Using GPAW 26.7.0 with PBEsol, candidates among 11 point defects in crystals that contain nitrogen are calculated one by one until one has a maximum gap near the Fermi level of 2.353 eV, within 0.100 eV.

From previous calculations, the change in volume per atom of each candidate is listed below.

```
candidate,crystal structure,defect,change in volume (%)
ZnH8Br2N4,C2/m,"Si-doped, cell of 30 atoms",12.3
SiGe3Sn2N8,Cm,"Sb-doped, cell of 28 atoms",3.5
Ge3N4,P6_3/m,"O-doped, cell of 28 atoms",2.0
SiGeN2O,Cc,"Br-doped, cell of 30 atoms",3.3
Si2GeN4,P2_1/m,"S-doped, cell of 28 atoms",4.6
Si5GeN8,Pm,"B-doped, cell of 28 atoms",-2.5
SrC2S2N2,C2/c,"Y-doped, cell of 28 atoms",-4.4
AlN,wurtzite,4.17% C,0.7
Al3NO3,R-3m,"Ge-doped, cell of 28 atoms",7.5
SrSi6N8,Imm2,12.5% C,1.7
Ge3Sn3N8,R3,"O-doped, cell of 28 atoms",2.1
```

Earlier results for point defects in crystals that contain nitrogen show that those with a larger change in volume per atom mostly have a smaller maximum gap near the Fermi level. This guides the choice. First candidate: Sb-doped SiGe3Sn2N8, with a maximum gap near the Fermi level of 0.760 eV. To bring the value up, Y-doped SrC2S2N2 is chosen (change in volume per atom -4.4 %, smaller). Result: 2.961 eV. On a linear estimate, the required change in volume per atom is about -2.2 %. The nearest remaining crystal, B-doped Si5GeN8 with -2.5 %, gives 3.884 eV. The rule of thumb fails for B-doped Si5GeN8: its result lies further off. The change in volume per atom is only a rough guide. Since the value is too high, a crystal with a larger change in volume per atom is chosen next. This is Br-doped SiGeN2O, with 3.3 %, and it gives 2.402 eV. This crystal fits the target, and the search ends after four runs.